Which of 9 crystals with the fluorite structure has a minimum optical phonon frequency of 196.53 cm⁻¹, within 8.00 cm⁻¹? The minimum optical phonon frequency is calculated for one candidate at a time with AM05 in VASP.

The following table gives the volume per atom of the candidates, as obtained in earlier calculations.

```json
[
  {"candidate": "LuBr2", "volume per atom (Å³)": 26.3},
  {"candidate": "CaCl2", "volume per atom (Å³)": 24.8},
  {"candidate": "CoSi2", "volume per atom (Å³)": 12.4},
  {"candidate": "SrF2", "volume per atom (Å³)": 16.3},
  {"candidate": "CaF2", "volume per atom (Å³)": 13.5},
  {"candidate": "LuH2", "volume per atom (Å³)": 10.2},
  {"candidate": "RuSi2", "volume per atom (Å³)": 14.8},
  {"candidate": "NiSi2", "volume per atom (Å³)": 13.0},
  {"candidate": "TiSi2", "volume per atom (Å³)": 16.8}
]
```

Earlier results for crystals with the fluorite structure show that those with a larger volume per atom mostly have a lower minimum optical phonon frequency. The next candidate is chosen with this in mind.

The first crystal to be calculated is RuSi2, and the result is 272.00 cm⁻¹.

The last result exceeds the target, so SrF2 is calculated next, with a larger volume per atom of 16.3 Å³. It gives 204.12 cm⁻¹.

The search is complete after two runs, because this crystal matches the target within the tolerance.